The question was at which pressure the density of InCu2Ag (F-43m) would reach 9.43 g/cm³, within 0.03 g/cm³. Calculations with r2SCAN in VASP were used to answer it. Calculations could be performed at 0, 2, 4, 6 and 8 GPa, and at these settings alone.

At 0 GPa, the first calculation yielded 9.37 g/cm³. Because pressure raises the density, and the value up to this point was too low, 4 GPa was taken as the next setting. It yielded 9.68 g/cm³. The target was bracketed by the runs at 0 GPa and 4 GPa. A run at 2 GPa, which lay between them, gave 9.53 g/cm³. 0 GPa and 2 GPa were neighbouring settings, and the target of 9.43 g/cm³ lay between their results, yet neither came within the tolerance. The closer was 0 GPa, with 9.37 g/cm³. A straight line between the two results reached the target at about 0.8 GPa.

For reference, every run of this search is collected below in chronological order.

```
pressure (GPa),density (g/cm³)
0,9.37
4,9.68
2,9.53
```